We look for the pressure that brings the band gap of ScAlO3 (R-3c) to 4.043 eV, allowing a tolerance of 0.006 eV. The calculations use PBEsol in VASP. Since calculations could be done at 0, 5, 10, 15 and 20 GPa only, the question must be answered among these values.

Starting at 0 GPa, we find 3.957 eV.

Starting from the end of the range gave a value that was too low. That leaves settings on one side only. With 5 GPa the result is 3.988 eV.

Drawing a straight line through the last two results, we expect the target near 13.9 GPa. We therefore run at 15 GPa, the closest available setting, and obtain 4.043 eV.

That is close enough to 4.043 eV, and the search stops after three runs.